Which biaxial strain in the (0001) plane gives Ba3SrNb2O9 (P-3m1) a minimum direct gap of 2.86 eV, to within 0.02 eV? Runs with PBE in GPAW settle the question. Only the settings -1.5, 0, +1.5 and +3 % are available for runs.

You start at 0 % and obtain 2.98 eV. This lies too high. To learn which way the value moves, a second run at -1.5 % follows, giving 3.06 eV. The last step went the wrong way, so the next run goes to the other side, to +1.5 %. It gives 2.87 eV. The value is within the tolerance, and the search ends after three runs.

For reference, the table below repeats each run from this section in the order in which it was performed.

```
strain (%)  minimum direct gap (eV)
0                              2.98
-1.5                           3.06
1.5                            2.87
```